Our goal is a crystal with a formation energy of −0.78 eV/atom, allowing 0.09 eV/atom either way. There are 10 crystals of space group I4_1md to choose from, and each calculation, done with PBE in the unnamed code, covers one of them. Here is the mean nearest-neighbour distance of each candidate, taken from earlier calculations.

| candidate | mean nearest-neighbour distance (Å) |
|---|---|
| LuCuSeS | 2.482 |
| LaInAs | 2.931 |
| HfVO4 | 1.952 |
| HfSnO4 | 2.094 |
| TaMoSi2Ge2 | 2.692 |
| LaInPb | 3.091 |
| LuAgSeS | 2.707 |
| HfGeO4 | 1.935 |
| LaInBi | 3.142 |
| LuAuSeS | 2.711 |

This trend holds for crystals of space group I4_1md in earlier results: a larger mean nearest-neighbour distance mostly comes with a higher formation energy. It helps us decide which candidate to try.

First up is HfVO4, with a result of −2.82 eV/atom.

Since the result is too low, LaInAs comes next. Its mean nearest-neighbour distance of 2.931 Å is larger. The calculation gives −0.74 eV/atom.

This crystal fits the target, and the search is done.